Calculations with PBEsol in VASP were used to determine at which biaxial strain in the (0001) plane the strain normal to the plane of SrCd2As2 (P-3m1) came to 1.846 %, within 0.200 %. Only the settings -2.4, -1.2, +1.2 and +2.4 % were available for the runs.

The search began at +2.4 %, which gave -1.693 %. The value so far was too low. Since a crystal that is stretched in a plane usually gets thinner across it, the next run used -1.2 %, which gave 0.855 %. A linear estimate from the last two runs put the target at about -2.6 %, so the next run was made at the nearest available setting, -2.4 %. It gave 1.733 %. That value was close enough to 1.846 %, and no further runs were made. In total the search took three runs.